Which of 9 crystals that contain nitrogen has an effective hole mass of 0.474 mₑ, within 0.030 mₑ? I calculate the effective hole mass candidate by candidate with LDA in SIESTA 5.4.2. All structures used here had first been relaxed with r2SCAN. Known values of the band gap, from earlier calculations, for each candidate:

| candidate | band gap (eV) |
|---|---|
| Y2ScInN4 (Cmme) | 0.67 |
| AlGaInN3 (P6_3mc) | 1.07 |
| YSc2Al2N5 (C2/m) | 0.65 |
| Sc2AlBN4 (Pm) | 1.94 |
| Mg2AsN3 (Cmc2_1) | 2.71 |
| ScAl3Ga4N8 (Pm) | 2.86 |
| Ba2NF (P-3m1) | 1.46 |
| Al4GaP4N (Imm2) | 0.51 |
| AlBN2 (Pca2_1) | 4.47 |

In earlier results for crystals that contain nitrogen, the ones with a larger band gap have mostly shown a larger effective hole mass. This guides which candidate I try next. I begin with Y2ScInN4 and obtain an effective hole mass of 0.349 mₑ. The value is below the target. I move to AlGaInN3, whose band gap is larger (1.07 eV), and obtain 0.476 mₑ. That matches the target of 0.474 mₑ within the tolerance, and I stop after two runs.